Here the question is which of 12 crystals that contain boron has a formation energy of -0.3981 eV/atom, within 0.0400 eV/atom. To answer it, I calculate the formation energy with PBEsol in Quantum ESPRESSO, one crystal at a time. As a guide, here is the known mean atomic mass of each candidate.

```
candidate   structure  mean atomic mass (u)
Fe6CoNiB8          Pm                  33.7
Ta2MoB6          R-3m                  58.1
InBSbP           Pmm2                  69.6
Al3B2As2P3        R3m                  34.5
Al3BN4             Pm                  18.5
MnFe2CoB2          Cm                  41.2
TaNbB2O8        I-4m2                  35.3
Sc2BN3          P-3m1                  23.8
BPS2O2             C2                  23.0
Al2InBN4        P-42m                  29.5
YNi2GeB2       I4/mmm                  50.1
CrB              Pnma                  31.4
```

For crystals that contain boron, earlier results suggest that the formation energy is mostly higher where the mean atomic mass is higher. I let this guide the search.

1. For Al3B2As2P3, the first crystal I calculate, the result is -0.1877 eV/atom.
2. Since the value is too high, I choose a crystal with a lower mean atomic mass, namely Al2InBN4 at 29.5 u. Its result is -0.7910 eV/atom.
3. Fitting a straight line through the two latest results, I estimate a mean atomic mass of about 32.8 u. No remaining crystal is closer than Fe6CoNiB8, with 33.7 u, which gives -0.4240 eV/atom.

That matches the target of -0.3981 eV/atom, and I stop after three runs.